### Finding the strain along [0001] under uniaxial stress that gives SiC (R3m) a chosen transverse strain

Runs with PBEsol in VASP 6.6.1 are used to find the strain along [0001] under uniaxial stress that brings the transverse strain of SiC (R3m) to −0.067 %, within 0.009 %. Calculations are available only at -1, -0.5, +0.5 and +1 %.

The search starts at −0.5 %, which gives 0.049 %. So far the result is too high, and a crystal that is stretched in one direction usually shrinks across it. The search therefore continues with +1 %, giving −0.090 %. Since the results at −0.5 % and +1 % bracket the target, +0.5 % is tried next and gives −0.046 %. The neighbouring settings +0.5 % and +1 % bracket the target of −0.067 %, but neither result lies within the tolerance. The closest is +0.5 %, with −0.046 %. A straight line between the two results reaches the target at about +0.74 %.

All runs described above are collected here in order.

| strain (%) | transverse strain (%) |
|---|---|
| −0.5 | 0.049 |
| 1 | −0.090 |
| 0.5 | −0.046 |